Targeting a given change in volume per atom within point defects in crystals that contain calcium

Which of 9 point defects in crystals that contain calcium has a change in volume per atom of 1.490 % within 0.300 %? To answer this, the change in volume per atom was calculated candidate by candidate using r2SCAN in GPAW.

Values of the distance to the site's neighbours from earlier calculations are collected below for all candidates.

\begin{tabular}{lrrr}
\hline
candidate & crystal structure & defect & mean distance to neighbours (Å) \\
\hline
Ca2Sc2P2C & P-6m2 & 25\% Ge & 3.00 \\
CaSi2 & R-3m & In-doped, cell of 24 atoms & 2.54 \\
CaPd2Si2 & I4/mmm & Ge-doped, cell of 25 atoms & 2.52 \\
Ca2Ge2Sn & P4/mbm & 25\% Sb & 2.66 \\
Ca2AuAs & Immm & 25\% Na, −3\% biaxial strain in the (110) plane & 3.26 \\
CaCuP & P6\_3/mmc & 25\% Cd & 2.50 \\
CaIn2Si2 & P4mm & 25\% Mg & 3.02 \\
Na3CaYSe4 & P-43m & Lu-doped, cell of 36 atoms & 2.72 \\
SrCa3F8 & Pm-3m & 12.5\% O & 2.62 \\
\hline
\end{tabular}

Earlier results for point defects in crystals that contain calcium show that those with a larger distance to the site's neighbours mostly have a smaller change in volume per atom. This trend guided the choice of candidates.

The calculation for CaCuP with 25% Cd, taken first, yields 7.006 %.

The value lies above the target. Ca2Sc2P2C with 25% Ge, whose distance to the site's neighbours is larger at 3.00 Å, was calculated next and gives 1.621 %.

This crystal is the one sought, and the search ends after two runs.